Using VASP 6.6.1 with PBE, we screen 12 crystals that contain beryllium one by one for a volume per atom of 14.1 Å³ within 0.5 Å³.

The table gives the known mean atomic mass of every candidate.

```
candidate         mean atomic mass (u)
Li2Be3C2 (P-3m1)                   9.3
Be3Tl (P6/mmm)                    57.9
Be2CdSe3 (P-3m1)                  61.2
Be3CdS2 (C2/m)                    33.9
BeH2 (Cmme)                        3.7
Be2Al (P4_2/mmc)                  15.0
Be4Sb3 (Im-3m)                    57.3
Be2CdSe (P-6m2)                   52.4
Be3ReH (Pmmm)                     42.9
Mg2Be (I4_1/amd)                  19.2
Be2SO3 (P4/mmm)                   16.3
CsBe3Ag (P4mm)                    53.6
```

Guided by earlier results, in which crystals that contain beryllium with a higher mean atomic mass mostly show a larger volume per atom, the search proceeds accordingly.

For Be4Sb3, the first candidate, the volume per atom is 18.9 Å³.

Since the value lies above the target, we turn to Be3CdS2, whose mean atomic mass is lower at 33.9 u. It gives 15.9 Å³.

From a straight line through the last two points, the target lies at a mean atomic mass near 19.9 u. We calculate Mg2Be (19.2 u) and obtain 20.1 Å³.

The step to Mg2Be went the wrong way, showing that the mean atomic mass is not all that counts. We continue. To lower the result, the next candidate has a lower mean atomic mass: Li2Be3C2 at 9.3 u, yielding 11.4 Å³.

A straight line through the last two results puts the target at a mean atomic mass of about 12.4 u. Of the remaining candidates, Be2Al (15.0 u) comes nearest and gives 14.5 Å³.

After five runs, Be2Al gives 14.5 Å³ and meets the target.